Which of 13 crystals that contain mercury has a Debye temperature of 195 K, within 4 K? You calculate the Debye temperature for one candidate at a time with PBE in GPAW 26.7.0.

The table below lists the mean nearest-neighbour distance of each candidate, taken from earlier calculations.

```
candidate                   mean nearest-neighbour distance (Å)
Hg2Sn (antifluorite)                                     3.0674
RbHgBr3 (cubic perovskite)                               3.0587
CdHgSeS (Pmm2)                                           2.6102
Hg3TeSeS (P3m1)                                          2.7008
Hg4TeS3 (P-43m)                                          2.6508
Zn2CdHgS4 (P-42m)                                        2.4240
HgCdTe2 (P-4m2)                                          2.8627
ZnHgSe2 (P3m1)                                           2.5652
LuHg (CsCl type)                                         3.1699
ZnHgS2 (P6_3mc)                                          2.4155
Cd2Hg2SeS3 (Pmm2)                                        2.5911
Hg4Te3Se (P-43m)                                         2.7983
Cd2HgTe3 (Imm2)                                          2.8595
```

Past results for crystals that contain mercury guide the search. In these crystals a larger mean nearest-neighbour distance mostly means a lower Debye temperature.

1. For Cd2Hg2SeS3, the first candidate, you obtain 179 K.
2. That is too low, so the next candidate has a smaller mean nearest-neighbour distance: ZnHgSe2, with 2.5652 Å. It gives 185 K.
3. The result lies below the target. You move to a smaller mean nearest-neighbour distance and pick Zn2CdHgS4 (2.4240 Å), which yields 249 K.

After three runs, the search stops. The results and the search rule put the mean nearest-neighbour distance of the wanted crystal between 2.4240 Å and 2.5652 Å. No untried candidate falls in this window, so the search returns no crystal. Of all results, ZnHgSe2 comes closest, with 185 K.